Finding a target ionisation energy among films with (11-20) faces

This section looks for an ionisation energy of 4.77 eV, within 0.06 eV, among 9 films with (11-20) faces. We compute the ionisation energy of each candidate separately, with PBEsol in GPAW 26.7.0.

For each candidate, the band gap is known from earlier work. The table collects these results.

```
candidate          crystal structure                    film  band gap (eV)
Si5Ge(11-20)                    P3m1         5.8 Å, H-capped          1.391
ZnCdTeSe(11-20)                 P3m1                   8.5 Å          1.572
Ca2Y2As2C(11-20)               P-6m2                   4.2 Å          0.156
Cd2HgSeS2(11-20)                P3m1                   8.4 Å          1.198
CsK3Tl2Br6(11-20)                  –  7 Å, Tl at the surface          3.344
AlIn2P2N(11-20)                 P3m1                   3.8 Å          1.825
NaS(11-20)                  P6_3/mmc                  11.1 Å          1.180
Al2BiAs(11-20)                   R3m                   4.2 Å          1.495
Mg2ZnS3(11-20)                 P-3m1                   9.1 Å          0.993
```

Earlier results for films with (11-20) faces show that those with a larger band gap mostly have a higher ionisation energy. This guides the choice of candidate.

The first candidate is AlIn2P2N(11-20). Its ionisation energy comes out at 5.62 eV. Too high. The next candidate should have a smaller band gap. NaS(11-20), at 1.180 eV, gives 4.10 eV. From the last two results, a linear estimate gives a band gap of about 1.464 eV. Among the remaining crystals, Al2BiAs(11-20) is nearest, at 1.495 eV. The calculation gives 5.13 eV. A straight line through the last two results puts the target at a band gap of about 1.385 eV. Of the crystals left, Si5Ge(11-20) comes nearest, with 1.391 eV. It gives 4.78 eV. This crystal meets the target of 4.77 eV. No more candidates need testing.